For ZrTiN2 (P-6m2), we search for the thickness of a film with (11-20) faces that gives a density of states near the Fermi level of 0.562 states/eV per atom within 0.007 states/eV per atom, calculating each setting with PBEsol in Quantum ESPRESSO 7.5. Keep in mind that calculations are available only at 4.6, 6.1, 7.6 and 9.1 Å, so the answer has to be one of these settings.

At 6.1 Å, the first calculation yields 0.582 states/eV per atom. The value is above the target. With only one point we cannot yet tell the direction, so we try 9.1 Å, which gives 0.537 states/eV per atom. The target lies between the results at 6.1 Å and 9.1 Å, so we try 7.6 Å, which lies between them. It gives 0.558 states/eV per atom. The result lies within the tolerance, and we are done.

All runs discussed so far are collected below in the order in which they were made.

```json
[
  {"thickness (Å)": 6.1, "DOS within 0.2 eV of the Fermi level (states/eV per atom)": 0.582},
  {"thickness (Å)": 9.1, "DOS within 0.2 eV of the Fermi level (states/eV per atom)": 0.537},
  {"thickness (Å)": 7.6, "DOS within 0.2 eV of the Fermi level (states/eV per atom)": 0.558}
]
```